Calculations with r2SCAN+D3(BJ) in VASP are carried out at several values of the biaxial strain in the (10-10) plane until the volume per atom of Ga2AsP (P3m1) lies within 0.1 Å³ of 20.2 Å³. Calculations are available at the following settings only: -3, -2, -1 and 0 %.

At -1 %, the starting point, the result is 20.9 Å³.

The value so far is too high. Since stretching a crystal usually gives it more volume, the next setting is -2 %, which gives 20.6 Å³.

A linear estimate from the last two results places the target near -3.3 %. The closest setting that can be used is -3 %, which yields 20.3 Å³.

This falls within the tolerance of the target, so the search ends.